This search looks for the strain along [110] under uniaxial stress at which the volume per atom of HfSiO4 (I4_1/amd) hits 10.713 Å³ to within 0.004 Å³, using PBEsol as implemented in VASP 6.6.1. The setup allows runs at -1.5, -0.75, 0, +0.75 and +1.5 % and at nothing in between.

We start at +1.5 % and get 10.735 Å³. The current result is too high. It helps to recall that stretching a crystal usually gives it more volume. Following that, we moved to 0 %, with a result of 10.693 Å³. A linear estimate from the last two runs points to about +0.71 %. We run at the closest available setting, +0.75 %, and get 10.714 Å³. That meets the target of 10.713 Å³ within the tolerance, so no further runs are needed.